The target is an effective electron mass of 0.61 mₑ, within 0.02 mₑ, and the candidates are 10 crystals of three elements. Calculations with TPSS in VASP 6.6.1 are run for one of them at a time.

Earlier calculations give the band gap of each candidate, as listed below.

\begin{tabular}{lrr}
\hline
candidate & structure & band gap (eV) \\
\hline
LiYO2 & I4\_1/amd & 4.42 \\
Ga3B2N5 & I-4m2 & 2.74 \\
CsSrI3 & cubic perovskite & 4.03 \\
HfWO5 & Pmn2\_1 & 0.93 \\
MgSO4 & I-4 & 5.96 \\
ZnSO4 & I-4 & 4.86 \\
Cd3Te2Se & Imm2 & 0.67 \\
Sr2ZnN2 & I4/mmm & 0.75 \\
Ga2TeS2 & I4\_1md & 2.24 \\
Na2PtC2 & P-3m1 & 0.32 \\
\hline
\end{tabular}

For crystals of three elements, earlier results suggest that where the band gap is larger, the effective electron mass is mostly larger as well. That points us toward the next candidate.

The search begins with Ga2TeS2, whose effective electron mass turns out to be 0.44 mₑ. That is too low, so we turn to a crystal with a larger band gap: CsSrI3, whose band gap is 4.03 eV. It gives 0.34 mₑ. The result for CsSrI3 went against the rule of thumb, away from the target. This shows the band gap is not the whole story, and the search continues. Since the value is too low, we pick a candidate with a larger band gap. That is MgSO4, at 5.96 eV, which yields 0.61 mₑ. The search is complete after three runs, since this crystal meets the requirement.